This memo tracks a search: for WMoO6 (P4mm), what share of O replaced by N brings the distance to the site's neighbours to 1.8118 Å within 0.0004 Å? Each run uses PBE in Quantum ESPRESSO. The settings available for runs are 0, 4.17, 8.33 and 16.67 %, and only those.

First up is 0 %, giving 1.7577 Å. Too low at the very first setting, which was already at the edge of the range. So the search can only continue on one side, and 4.17 % is the next stop. It returns 1.8046 Å. That moved toward the target but fell short, so we push on to 8.33 % and get 1.8119 Å. Good enough: it is inside the tolerance band around 1.8118 Å, so no further runs are needed. Interpolated between runs, the setting for exactly 1.8118 Å comes to about 8.27 %.

To keep things easy to follow, all runs so far are collected below in the order they were done.

\begin{tabular}{lr}
\hline
share replaced (\%) & mean distance to neighbours (Å) \\
\hline
0 & 1.7577 \\
4.17 & 1.8046 \\
8.33 & 1.8119 \\
\hline
\end{tabular}